This section searches 10 crystals of three elements for a minimum direct gap of 1.47 eV, within 0.20 eV. Each candidate is calculated in turn with HSE06 in VASP. Atomic positions and cells were relaxed beforehand with PBEsol. The table below lists the known mean atomic mass of each candidate.

| candidate | structure | mean atomic mass (u) |
|---|---|---|
| CdHg2S3 | P3m1 | 101.63 |
| HfGeO4 | Cmmm | 52.52 |
| Al4SbP3 | P-43m | 40.33 |
| ScNbF8 | Amm2 | 28.98 |
| YAlO3 | R32 | 32.78 |
| CaAs2O6 | P-31m | 31.77 |
| Al3InAs4 | Cm | 61.93 |
| CaZn2As2 | P-3m1 | 64.14 |
| HfGeO3 | cubic perovskite | 59.82 |
| HfTiO4 | Cmmm | 48.39 |

Within crystals of three elements, the minimum direct gap is mostly smaller where the mean atomic mass is higher. This rule from earlier results directs the search.

The search starts with HfGeO3. The result is 2.90 eV.

The result is too high. So the search turns to a higher mean atomic mass. The choice is Al3InAs4, at 61.93 u. Its result is 2.08 eV.

This result is too high. A crystal with a higher mean atomic mass is therefore next. This is CaZn2As2, with a mean atomic mass of 64.14 u. It gives 1.36 eV.

The target of 1.47 eV is reached within the tolerance. This crystal is the answer, found after three runs.